## Effect of strain along [010] under uniaxial stress on the volume per atom of Al2AsP (Pm)

The question is which strain along [010] under uniaxial stress brings the volume per atom of Al2AsP (Pm) to 22.160 Å³, within 0.010 Å³. It is answered with PBE in VASP 6.6.1. Values are available at -0.8, 0, +0.8 and +1.6 %. Other settings have no entries.

At +1.6 %, the first run gives 22.329 Å³. So far the result is too high. We know that stretching a crystal usually gives it more volume. This points to +0.8 %, which gives 22.242 Å³.

A linear estimate from the last two runs gives about +0.05 %. We run at the nearest setting, 0 %, and get 22.153 Å³. This meets the target of 22.160 Å³. The setting is 0 %, with 22.153 Å³. The search took three runs.